Among 12 crystals of space group Cm, we look for one with an effective electron mass of 0.17 mₑ, to within 0.04 mₑ. Each candidate is calculated in turn with LDA, using GPAW 26.7.0.

From earlier calculations we already know the band gap of every candidate. They are collected here.

| candidate | band gap (eV) |
|---|---|
| Zn3Al3As2PS3 | 1.4 |
| Ta2O5 | 3.1 |
| Mg6SbAs3 | 0.6 |
| Ga4TeSe2S | 0.6 |
| LaYO3 | 3.2 |
| Zn5CdTeSe3S2 | 0.6 |
| Li3Al2GaO6 | 1.4 |
| BaZr2PbO6 | 3.5 |
| ZnCd3Se4 | 0.5 |
| HfTi2Pb3O9 | 2.0 |
| GaAlSb2 | 0.3 |
| In2IBr | 0.6 |

For crystals of space group Cm, earlier results suggest that where the band gap is larger, the effective electron mass is mostly larger as well. That points us toward the next candidate.

The first candidate is LaYO3, and its effective electron mass comes out as 1.09 mₑ.

Since the value is too high, we pick a candidate with a smaller band gap. That is Zn3Al3As2PS3, at 1.4 eV, which yields 0.18 mₑ.

The search is complete after two runs, since this crystal meets the requirement.